We determine the biaxial strain in the (100) plane at which the electronic permittivity of ZrGePb2O6 (Amm2) reaches 6.177, within 0.010, using PBEsol calculations in the unnamed plane-wave code. Calculations are available only at -3.6, -2.4, -1.2 and 0 %.

Starting at 0 %, we obtain 5.968. Because the first run, at the end of the range, produced a value below the target, the search continued on the only side left. The run at -2.4 % gave 6.107.

From the last two runs, a linear estimate puts the target at about -3.6 %. The closest available setting is -3.6 %, which gives 6.178. The result meets the target of 6.177 within the tolerance, ending the search after three runs.

The runs described above are listed below in the order in which they were made.

```
strain (%)	electronic relative permittivity
0	5.968
-2.4	6.107
-3.6	6.178
```